The task is to find the biaxial strain in the (0001) plane at which WSe2 (P6_3/mmc) has a mean nearest-neighbour distance of 2.514 Å, to within 0.001 Å. Calculations with GFN1-xTB, performed in tblite, provide the answer. Runs are available at -2, -1, 0, +1 and +2 % and at no other settings.

A first calculation is made at 0 %. The result is 2.520 Å.

It is known that stretching a crystal usually moves its atoms apart. With the present value too high, the search therefore continues with −2 %, and the result is 2.508 Å.

A linear estimate from the last two runs places the target near −1.0 %. We therefore run at −1 %, the closest setting available, and obtain 2.513 Å.

This agrees with the target of 2.514 Å within the tolerance, which concludes the search after three runs.